**A target transverse speed of sound among crystals of space group Pmm2**

Which of 8 crystals of space group Pmm2 has a transverse speed of sound of 1.79 km/s? A deviation of up to 0.04 km/s is accepted. The transverse speed of sound is computed with PET-OMat-S in UPET, for one crystal after another. Earlier calculations provide the starting data. The table lists the volume per atom for each candidate.

```
candidate    volume per atom (Å³)
Mg2Cd2Te3S                   32.4
Cu2AgPt                      14.5
Ni5PdSn2                     13.6
NbFePb2O6                    14.5
FeCoPd2                      13.6
Fe2Ni3Pd2Pt                  12.9
Ta5NbPtIr                    17.4
MnFeCo2Ni4                   11.1
```

Earlier results for crystals of space group Pmm2 show that those with a larger volume per atom mostly have a lower transverse speed of sound. This guides the choice of candidates.

The search starts with Ni5PdSn2. The result is 2.29 km/s. This result is too high. The next candidate therefore has a larger volume per atom. It is Ta5NbPtIr, with a volume per atom of 17.4 Å³. Its result is 2.44 km/s. The result for Ta5NbPtIr moved away from the target, against the rule of thumb. So the volume per atom is not all that counts. The search continues. Since the value is too high, the next crystal needs a larger volume per atom. Mg2Cd2Te3S has a volume per atom of 32.4 Å³. Its calculated value is 1.78 km/s. This crystal meets the tolerance. The search among candidates is complete.